The aim was to find the shear strain between [001] and [010] that brings the mean nearest-neighbour distance of TiNbMo2 (C2/m) to 2.701 Å, within 0.002 Å. I calculated it with PBE in VASP. Calculations are possible at 0, +1.5, +3 and +4.5 % only, and at no other setting.

My first run was at 0 %, and the result is 2.724 Å. At the extreme setting used first, the result was too high. I therefore turned to the remaining side and ran +3 %, which gives 2.702 Å. With this result the search is finished, after two runs in total.